This memo records a search for the biaxial strain in the plane normal to [001] at which Ta2N (P-3m1) has a volume per atom of 13.18 Å³, within 0.03 Å³, using r2SCAN+rVV10 in the unnamed plane-wave code. Runs are available only at the following settings: -4.47, -4.42, -2.4, -0.7 and 0 %.

Run 1 at −4.47 %: 12.73 Å³. Stretching a crystal usually gives it more volume. With the value too low, this points to −4.42 % as the next setting. Result: 12.74 Å³. From a straight line through the two latest results, the target falls at roughly −2.220 %. The closest available setting is −2.4 %. It yields 12.99 Å³. By a linear estimate, the target lies at about −0.865 %. Running at the nearest available setting, −0.7 %, gives 13.18 Å³. The result meets the target of 13.18 Å³ within tolerance. The search ends after four runs.